### Finding the biaxial strain in the (001) plane that gives Sr2TiNbO6 (P4/mmm) a chosen volume per atom

We want the biaxial strain in the (001) plane at which Sr2TiNbO6 (P4/mmm) has a volume per atom of 13.10 Å³, with a tolerance of 0.01 Å³. Each run is a SevenNet-0 calculation in SevenNet. For this question, the set of allowed settings is fixed: 0, +0.5, +1 and +1.5 %.

The first run, at 0 %, gives 13.02 Å³. At this point the result is too low. It is known that stretching a crystal usually gives it more volume. Applying this, the next setting is +1 %, and the run gives 13.19 Å³. A straight line through the last two runs reaches the target at about +0.47 %. The nearest available setting is +0.5 %, and it gives 13.11 Å³. This meets the target: at +0.5 %, the result is 13.11 Å³.